Exercise: which of 12 crystals of space group I4/mmm has a mean nearest-neighbour distance of 2.5632 Å, within 0.0400 Å? The mean nearest-neighbour distance is calculated with revTPSS in VASP, one candidate at a time.

For every candidate we already know the mean atomic mass. The table gives it.

```
candidate  mean atomic mass (u)
YNi2Si2                    52.5
Hf2Au                     184.7
SnPb4Se5                  134.2
Pb3Te2Se                  159.3
VMo4Si10                   47.7
Ta2VC3                     74.8
NiCu3                      62.3
LaOs2Si2                  115.1
Sc2Ge2B                    49.2
Ta3Pd2                    151.1
ZrTi2N3                    38.2
Mg3Zn2O5                   28.4
```

What do earlier results tell us? For crystals of space group I4/mmm, the mean nearest-neighbour distance is mostly larger when the mean atomic mass is higher. We pick candidates with this in mind.

Start with Hf2Au. Its mean nearest-neighbour distance is 2.9403 Å. We are too high. A crystal with a lower mean atomic mass should help. LaOs2Si2 has 115.1 u and gives 2.5661 Å. The search ends here, since this crystal is the one we looked for.